We look for the biaxial strain in the (001) plane at which ZrHfGe2O8 (P422) has a volume per atom of 10.333 Å³, within 0.030 Å³, and run PBEsol calculations in VASP to find it. Only -2.4, -1.2, 0, +1.2 and +2.4 % are available as settings for the runs.

Our first run uses 0 % and returns 10.161 Å³. The current value is too low. Physics tells us that stretching a crystal usually gives it more volume. On that basis we pick +2.4 % next and get 10.500 Å³. A straight line through the last two points meets the target at roughly +1.2 %. At +1.2 %, the nearest setting, we get 10.331 Å³. That is close enough to the target of 10.333 Å³, and the search ends.

The following table collects the runs described above in the order in which they were carried out.

```
strain (%),volume per atom (Å³)
0,10.161
2.4,10.500
1.2,10.331
```